### The thickness of a hydrogen-capped film with (001) faces at which Ge (diamond) reaches a target band gap

At which thickness of a hydrogen-capped film with (001) faces does the band gap of Ge (diamond) come to 2.00 eV, within 0.07 eV? I answered this with calculations using PBE in VASP. Only 4.3, 7.2, 10.1 and 13 Å can be used as settings.

I started at 13 Å, which gives 0.61 eV.

The value from the first run, taken at an end of the range, was too low. The settings left to try all lie on the same side of it. Of these, 10.1 Å is next, with a result of 0.88 eV.

The change was in the right direction but too small. Going further, to 7.2 Å, gives 1.33 eV.

The last step went in the right direction but not far enough, so I continued to 4.3 Å. It gives 2.02 eV.

This is within the tolerance of the target, so I stopped the search here.